### Selecting from crystals that contain barium by refractive index

The task: find one of 11 crystals that contain barium whose refractive index is 2.03, within 0.02. We calculate candidates one by one with r2SCAN in the unnamed plane-wave code.

Earlier calculations give the band gap of each candidate. The table lists them.

| candidate | structure | band gap (eV) |
|---|---|---|
| BaZnSO | Cmcm | 2.686 |
| BaCaHf2O6 | Amm2 | 4.315 |
| Ba2LaNbO6 | C2/m | 3.620 |
| BaTiO3 | P4mm | 2.224 |
| Ba2PbO4 | I4/mmm | 1.754 |
| BaCaZr2O6 | Amm2 | 3.923 |
| Ba2SiGeN4 | I-4 | 2.791 |
| BaBr2 | Pnma | 4.803 |
| Ba4Ta2O9 | P6_3/m | 4.592 |
| BaCaTi2O6 | Amm2 | 2.593 |
| BaSrTe4O12 | Amm2 | 2.536 |

Among crystals that contain barium, a larger band gap mostly goes with a lower refractive index, as earlier results show. This guides our next pick.

First we calculate Ba2LaNbO6. We get 2.12.

We need a lower value, so we move to a larger band gap. BaCaZr2O6 has 3.923 eV and gives 2.07.

We draw a straight line through the last two points. It predicts the target near a band gap of 4.165 eV. The closest remaining candidate is BaCaHf2O6 (4.315 eV). Its result is 2.04.

This crystal fits the target of 2.03. We end the search here.